The task: find the share of In replaced by Ga at which InSb (zinc blende) has a mean nearest-neighbour distance of 2.62 Å, to within 0.01 Å. We compute with LDA in VASP 6.6.1. The set of possible settings consists of 0, 25, 50, 75 and 100 % and nothing in between.

We start at 0 % and obtain 2.80 Å.

The run at the extreme setting returns a value above the target. This leaves settings on one side only, and the next candidate there is 25 %. It yields 2.71 Å.

The linear estimate from the last two runs points to about 50 %. We run at 50 %, the closest available setting, and obtain 2.68 Å.

The direction is right, the step too small. At 100 %, further on, we obtain 2.62 Å.

With this run the target 2.62 Å is met within the tolerance. The search is complete after four runs.